One candidate at a time, r2SCAN calculations in the unnamed plane-wave code give the density of states near the Fermi level of 13 crystals of space group P4/mbm until one reaches 0.888 states/eV per atom, within 0.020 states/eV per atom.

Candidates and their mean nearest-neighbour distance, from earlier calculations:

```json
[
  {"candidate": "La2InNi2", "mean nearest-neighbour distance (Å)": 2.80},
  {"candidate": "Sc2AlSi2", "mean nearest-neighbour distance (Å)": 2.55},
  {"candidate": "Zr2NbSi2", "mean nearest-neighbour distance (Å)": 2.59},
  {"candidate": "Zr2TaSi2", "mean nearest-neighbour distance (Å)": 2.59},
  {"candidate": "Th3Pb2", "mean nearest-neighbour distance (Å)": 3.24},
  {"candidate": "Hf3B2", "mean nearest-neighbour distance (Å)": 2.28},
  {"candidate": "Zr2TiSi2", "mean nearest-neighbour distance (Å)": 2.60},
  {"candidate": "Hf2TaSi2", "mean nearest-neighbour distance (Å)": 2.57},
  {"candidate": "Ca3Hg2", "mean nearest-neighbour distance (Å)": 3.24},
  {"candidate": "Ti2VSi2", "mean nearest-neighbour distance (Å)": 2.45},
  {"candidate": "Nb3B2", "mean nearest-neighbour distance (Å)": 2.23},
  {"candidate": "LiHg2Si2", "mean nearest-neighbour distance (Å)": 2.57},
  {"candidate": "Ti2MoGe2", "mean nearest-neighbour distance (Å)": 2.54}
]
```

Earlier results for crystals of space group P4/mbm show that a larger mean nearest-neighbour distance mostly goes with a higher density of states near the Fermi level. This guides the choice.

The first candidate is Ti2VSi2. Its density of states near the Fermi level comes out as 0.495 states/eV per atom.

Too low. A crystal with a larger mean nearest-neighbour distance comes next: La2InNi2, at 2.80 Å. It gives 0.664 states/eV per atom.

The last result is below the target, so the search moves to a larger mean nearest-neighbour distance. Th3Pb2, with 3.24 Å, gives 0.887 states/eV per atom.

With this result, the crystal sought is identified.